Screening crystals that contain cadmium by effective hole mass

We look for a crystal with an effective hole mass of 2.92 mₑ, within 0.01 mₑ. There are 10 crystals that contain cadmium to choose from. Each candidate is calculated on its own, with LAK in VASP 6.6.1. The crystal structures were relaxed beforehand with another method, PBEsol. The table below shows the band gap for each candidate. These values come from earlier calculations.

```
candidate    structure  band gap (eV)
MgCd3Te2SeS       Pmm2           1.53
Al2CdTe2Se2         C2           2.35
Cd5HgSeS5         P3m1           1.17
Cd4Hg3Te6Se         Cm           0.47
Zn4CdSe5           R3m           1.90
Be3CdTe4            Cm           2.18
CdPb5Te6          C2/m           0.54
CrCdO4        I4_1/amd           2.47
CdPb5Se6          C2/m           1.28
CdPb5S6           C2/m           1.39
```

Among crystals that contain cadmium, the effective hole mass is mostly larger where the band gap is larger. This is known from earlier results. We choose candidates with it in mind.

Candidate 1 is CdPb5S6. We get an effective hole mass of 0.43 mₑ. Too low. We move to a larger band gap and choose CrCdO4, whose band gap is 2.47 eV. The result is 2.92 mₑ. This matches the target of 2.92 mₑ. The search ends here.